**Finding a given net spin moment per atom among films with (110) faces that contain palladium**

Which of 9 films with (110) faces that contain palladium comes to a net spin moment per atom of 0.61 μB, give or take 0.06 μB? To find out, PBEsol calculations in GPAW 26.7.0 are run for one candidate at a time.

Earlier calculations give the density of states near the Fermi level of each candidate, as listed in the table below.

| candidate | crystal structure | film | DOS within 0.2 eV of the Fermi level (states/eV per atom) |
|---|---|---|---|
| CoNiPd2(110) | Pmm2 | 4.3 Å | 1.25 |
| Mn2CoPd(110) | P4/mmm | 8.3 Å | 1.03 |
| Fe3Pd(110) | Fm-3m | 6.2 Å | 1.01 |
| Co3Pd(110) | Pmmm | 8.3 Å | 0.99 |
| FePdRh2(110) | – | 8 Å, Fe at the surface | 1.37 |
| Mn2PdPt(110) | Pmmm | 8.9 Å | 0.47 |
| Co2Pd(110) | I4/mmm | 3.7 Å | 1.27 |
| NiPd(110) | P4/mmm | 9.4 Å | 1.63 |
| MnPd(110) | CsCl type | 8.7 Å | 0.57 |

Earlier results for films with (110) faces that contain palladium show that those with a higher density of states near the Fermi level mostly have a smaller net spin moment per atom, and this guides the choice of candidates. First to be calculated is Mn2CoPd(110), which comes out at 2.22 μB. As the result is too high, the search moves to a higher density of states near the Fermi level and takes NiPd(110) (1.63 states/eV per atom), which comes out at 0.57 μB. With this the result falls inside the tolerance, which identifies the crystal that was looked for.